We look for the biaxial strain in the (0001) plane that brings the volume per atom of AlInAsP (P3m1) to 24.6 Å³, allowing a tolerance of 0.1 Å³. The calculations use PBE in VASP. Since calculations could be done at -2.4, -1.6, -0.8 and 0 % only, the question must be answered among these values.

The first run, at 0 %, gives 24.9 Å³. At present the result is too high. We know that stretching a crystal usually gives it more volume, and this points towards -1.6 %. That setting gives 24.3 Å³. Fitting a straight line to the last two runs puts the target at about -0.80 %. We take -0.8 %, as close as we can get, and find 24.6 Å³. We have thus reached 24.6 Å³ within the tolerance, and the search finishes here.